**Biaxial strain in the (0001) plane required for a target mean nearest-neighbour distance of Al7As6P (R3m)**

At which biaxial strain in the (0001) plane does the mean nearest-neighbour distance of Al7As6P (R3m) reach 2.426 Å, within 0.001 Å? Calculations with PET-MAD-S 1.6 in UPET answer this. Settings other than -1, 0, +1 and +2 % are not available.

A first run at 0 % yields 2.439 Å.

With the value too high and given that stretching a crystal usually moves its atoms apart, the next run uses -1 %. It gives 2.426 Å. The target 2.426 Å is met within the tolerance, which ends the search after two runs.